I looked for a crystal with a minimum optical phonon frequency of 33.01 cm⁻¹, within 3.00 cm⁻¹, among 9 crystals of space group I4mm that contain germanium, working through them one at a time with SevenNet-0 in SevenNet 0.13.0. For each candidate, the bulk modulus is known from earlier calculations. Here they are:

```
candidate  bulk modulus (GPa)
VSiGe                  169.95
LaNi2SiGe              112.82
BaIn2AuGe               38.72
LaIn2SiGe               55.40
MoSiGe                 190.38
BaAuSi2Ge               60.62
WSiGe                  182.68
BaAl2AuGe               53.82
W3MoSi7Ge              201.16
```

Earlier results for crystals of space group I4mm that contain germanium show that those with a higher bulk modulus mostly have a higher minimum optical phonon frequency, and I used this to guide the choice. To begin with I took VSiGe, which gave 111.42 cm⁻¹. This was too high, which called for a lower bulk modulus. I chose BaIn2AuGe at 38.72 GPa, and the result was 32.17 cm⁻¹. That matches 33.01 cm⁻¹, so this crystal is the one the search was after.